Runs with PBE in CP2K 2026.2 are to find the pressure at which the effective electron mass of PbSb2O6 (R-3m) is 2.047 mₑ, within 0.030 mₑ. Settings other than 0, 1.5, 3 and 4.5 GPa cannot be run.

Beginning at 1.5 GPa: 2.376 mₑ.

Too high. A second run at 0 GPa shows which way to go. It gives 2.672 mₑ.

A straight line through the last two results points to about 3.2 GPa. 3 GPa is the nearest setting and gives 2.218 mₑ.

By a linear estimate the target lies at about 4.1 GPa. Next run at 4.5 GPa, the nearest setting: 2.048 mₑ.

The target of 2.047 mₑ is met within tolerance, so the search stops here.